The candidates are 9 crystals of space group P-6m2. The goal is an elastic constant C13 of 99 GPa, within 3 GPa. Each candidate is calculated separately with SevenNet-l3i5+D3(BJ) in SevenNet 0.13.0.

The following table lists the formation energy of each candidate. These values come from earlier calculations.

```
candidate,formation energy (eV/atom)
ScBe2N2Cl,-1.263
Ga2InCuO4,-1.393
GaInTe2,-0.287
YSc2AlO6,-3.273
GaInS2,-0.642
Sc2AlInO6,-2.879
WSnS4,-0.533
WTeSe,-0.317
KCdCClO3,-1.556
```

Earlier results for crystals of space group P-6m2 show that those with a higher formation energy mostly have a lower elastic constant C13. This guides the choice of candidates.

1. The first candidate is GaInTe2. Its elastic constant C13 comes out as 15 GPa.
2. The result lies below the target. The search moves to a lower formation energy. The next candidate is Sc2AlInO6, with −2.879 eV/atom. It yields 116 GPa.
3. The result lies above the target. The search moves to a higher formation energy. The next candidate is KCdCClO3, with −1.556 eV/atom. It yields 21 GPa.

The search is complete, and it did not find the wanted crystal. Its formation energy should fall between −2.879 eV/atom and −1.556 eV/atom, given the results and the rule used to choose candidates. No remaining candidate falls there. The closest result, 116 GPa, belongs to Sc2AlInO6. This took three runs in all.